Problem: at which biaxial strain in the (001) plane does the mean nearest-neighbour distance of AlInAs2 (P-4m2) reach 2.5302 Å, within 0.0020 Å? We answer this with PBEsol calculations in GPAW. Calculations are available only at the following settings: -2.4, -1.2, 0, +1.2 and +2.4 %.

Starting at 0 %, the calculation yields 2.5111 Å. Physics tells us that stretching a crystal usually moves its atoms apart. With the current value too low, the search moves to +1.2 %, which gives 2.5208 Å.

A straight line through the last two runs reaches the target at about +2.4 %. The nearest available setting is +2.4 %, which gives 2.5304 Å. This is within the tolerance, so the search ends.